## Searching crystals of space group C2/m for a target band gap

Out of 9 crystals of space group C2/m, we look for one with a band gap of 0.82 eV, within 0.04 eV, and compute the band gap one candidate at a time with PBE+D3(BJ) in Quantum ESPRESSO 7.5. Here is the formation energy for each candidate, taken from earlier calculations.

```
candidate	formation energy (eV/atom)
MgHgS10	-0.13
MgZnS10	-0.20
SiSn3S8	-0.56
Li2As3	-0.24
GaIn2Se3	-0.47
AuBiCl4	-0.66
CuTe2C2N2	0.51
As2Te2Se	0.01
MgCdS10	-0.20
```

Earlier results for crystals of space group C2/m show that those with a higher formation energy mostly have a smaller band gap. We use that to pick which candidate to try. We begin with CuTe2C2N2 and get 0.00 eV. The result is below the target, so we go for a lower formation energy. With MgHgS10, at -0.13 eV/atom, we get 0.16 eV. Since we're below the target, we try AuBiCl4, with its lower formation energy of -0.66 eV/atom. It gives 1.08 eV. If we draw a straight line through the last two points, the target sits near a formation energy of -0.51 eV/atom. The closest remaining candidate is GaIn2Se3, at -0.47 eV/atom, and it gives 0.79 eV. So this is the crystal we are looking for, and we stop after four runs.